**Selecting among crystals that contain lead by volume per atom**

Goal: a volume per atom of 31.64 Å³, within 0.70 Å³, among 12 crystals that contain lead. Candidates are calculated singly with PBEsol in VASP 6.6.1. The mean atomic mass of each candidate is already known and is listed below.

```
candidate,mean atomic mass (u)
Sn2Pb4P2O13 (Imm2),63.6
Sr2TiPbO6 (P4mm),52.6
SiPbAs2 (R3m),96.3
Pb2TeS (Ima2),143.5
TiPb3O6 (P4/mmm),76.5
Hg2Pb6Se5S3 (Pm),133.5
HfGe5Pb4 (I-4),137.0
Ta3Nb3Pb2 (Pmm2),154.5
Cd3PbTe2Se2 (Cm),119.7
Sn3PbF8 (Pm-3m),59.6
GePb3C2 (P3m1),119.7
Pb3TeSe2 (Immm),151.2
```

The choice of candidate rests on a trend from earlier results for crystals that contain lead. Those with a higher mean atomic mass mostly show a larger volume per atom.

The first candidate is SiPbAs2, with a volume per atom of 26.79 Å³. Too low, so we move to a higher mean atomic mass. For Cd3PbTe2Se2, with 119.7 u, the result is 31.91 Å³. This crystal is the one sought, and the search ends.